We search 11 crystals of space group Pmc2_1 that contain nitrogen for a minimum optical phonon frequency of 91.01 cm⁻¹, within 3.00 cm⁻¹, calculating one candidate after another with PBEsol as implemented in VASP. Each candidate's mean atomic mass is known in advance, as the following table shows.

| candidate | mean atomic mass (u) |
|---|---|
| AlSbN2 | 44.2 |
| ZnAlNO | 30.6 |
| Ga2PN | 46.1 |
| Al2PN | 24.7 |
| CaAlNO | 24.3 |
| ScGaN2 | 35.7 |
| AlTlPN | 69.1 |
| AlCdNO | 42.3 |
| In2PN | 68.7 |
| YGaN2 | 46.7 |
| ZnGaNO | 41.3 |

Earlier results for crystals of space group Pmc2_1 that contain nitrogen show that those with a higher mean atomic mass mostly have a lower minimum optical phonon frequency, which helps guide the choice here. Our first calculation, for AlTlPN, yields 49.42 cm⁻¹. Too low, so a lower mean atomic mass is called for. The next choice is AlSbN2, at 44.2 u, and it yields 91.56 cm⁻¹. This is the crystal we were looking for, so the search stops here.